Which share of Sb replaced by As gives BSb (zinc blende) the wanted Poisson's ratio

The Poisson's ratio of BSb (zinc blende) was to be brought to 0.152, within 0.002, by choosing the share of Sb replaced by As. Each run used PBEsol in VASP. Runs were possible only at 0, 25, 50, 75 and 100 %.

A first calculation at 50 % returned 0.170. Since the result was too high and the direction was not yet known, a run at 75 % was added. It returned 0.162. The value approached the target without reaching it, so 100 % was tried next. It returned 0.152. The tolerance was met at this point, and the search for 0.152 was complete.